We're looking among 9 crystals of space group I4/mmm that contain oxygen for one with a formation energy of -2.0033 eV/atom, to within 0.0600 eV/atom. We work through them one by one, using PBEsol in VASP 6.6.1. For each candidate, the volume per atom is already known from earlier calculations, as shown in the table.

| candidate | volume per atom (Å³) |
|---|---|
| Ba8Bi4H2O | 34.49 |
| NaAgO | 16.93 |
| Mg4CuO5 | 9.29 |
| K3Ru2Br10O | 29.00 |
| Sr3Ga2O6 | 13.53 |
| SrO2 | 13.72 |
| Ba4ZrHfTi2O12 | 13.57 |
| Na4I2O | 24.35 |
| Sm2CuO4 | 12.57 |

Earlier results for crystals of space group I4/mmm that contain oxygen show that those with a larger volume per atom mostly have a higher formation energy. We can use that to guide the choice.

1. We begin with NaAgO and get a formation energy of -0.8227 eV/atom.
2. Too high. Next is Mg4CuO5, whose volume per atom is smaller at 9.29 Å³, and it gives -2.3520 eV/atom.
3. Fitting a straight line through the last two results, we'd want a volume per atom of roughly 11.03 Å³. Sm2CuO4 comes closest among the rest at 12.57 Å³. It gives -2.5244 eV/atom.
4. So Sm2CuO4 took us further from the target, even though volume per atom said otherwise. Volume per atom is only a rough guide, and the search continues. Since the result is below the target, we pick SrO2 with its larger volume per atom of 13.72 Å³. That gives -2.0029 eV/atom.

That matches the target of -2.0033 eV/atom within the tolerance, so this crystal is the one we wanted.